Among 9 crystals with the rock-salt structure that contain oxygen, a crystal with a band gap of 4.7 eV (tolerance 0.2 eV) is sought. Candidates are calculated one after the other with LDA using FLEUR MaX-R8.1. The geometries used here had been relaxed with r2SCAN. The mean atomic mass of each candidate is already known and is listed below.

| candidate | mean atomic mass (u) |
|---|---|
| BeO | 12.51 |
| ZrO | 53.61 |
| CdO | 64.20 |
| SrO | 51.81 |
| MgO | 20.15 |
| BaO | 76.66 |
| PbO | 111.60 |
| CaO | 28.04 |
| ZnO | 40.69 |

The choice is guided by earlier results for crystals with the rock-salt structure that contain oxygen, in which the band gap is mostly smaller where the mean atomic mass is higher.

A first calculation is made for ZnO, giving 0.9 eV. Since the result is too low, a lower mean atomic mass is required. The candidate BeO (12.51 u) gives 8.3 eV. A straight line through the last two results puts the target at a mean atomic mass of about 26.22 u. Of the remaining candidates, CaO comes nearest (28.04 u) and gives 3.5 eV. By a straight line through the last two points, the target lies near a mean atomic mass of 24.16 u. MgO, with 20.15 u, comes closest and gives 4.8 eV. The search is ended here, since this crystal is the one sought. It was found after four runs.